Using PBEsol in GPAW 26.7.0, we look for the biaxial strain in the (110) plane at which the density of CaMgFeH6 (F-43m) equals 2.91 g/cm³ to within 0.01 g/cm³. Keep in mind that calculations are available only at -1.5, -0.75, 0, +0.75 and +1.5 %, so the answer has to be one of these settings.

The first run, at 0 %, gives 2.85 g/cm³. So far the result is too low. Recall that stretching a crystal usually lowers its density. Following that, we try -0.75 % next and obtain 2.88 g/cm³. A straight line through the last two runs reaches the target at about -1.50 %. The nearest available setting is -1.5 %, which gives 2.91 g/cm³. This meets the target of 2.91 g/cm³ within the tolerance, so no further runs are needed.